## Adjusting biaxial strain in the (001) plane to reach a chosen mean nearest-neighbour distance for CdHgS2 (P-4m2)

We want the biaxial strain in the (001) plane that brings the mean nearest-neighbour distance of CdHgS2 (P-4m2) to 2.522 Å, give or take 0.001 Å. Calculations with PBEsol, run in GPAW 26.7.0, are used to find it. Worth bearing in mind that runs are limited to -2.25, -1.5, -0.75 and 0 %.

We begin at 0 %, which gives 2.528 Å.

−1.5 % was chosen next because stretching a crystal usually moves its atoms apart and the last value was too high. It comes out at 2.522 Å.

That is near enough to 2.522 Å. Search finished after two runs.